## Finding the strain along [110] under uniaxial stress that gives MnCuSb (I-4m2) a set volume per atom

Which strain along [110] under uniaxial stress gives MnCuSb (I-4m2) a volume per atom of 18.933 Å³, within 0.008 Å³? Runs with PET-OMat-S in UPET settle it. No setting other than -2, -1, 0, +1 and +2 % can be run.

A first calculation at 0 % yields 18.965 Å³.

So far the result is too high, and stretching a crystal usually gives it more volume. The search therefore moves to -1 % and obtains 18.928 Å³.

That meets the target 18.933 Å³ within the tolerance. Search complete after two runs.

Interpolation between runs puts the exact value of 18.933 Å³ at about -0.86 %.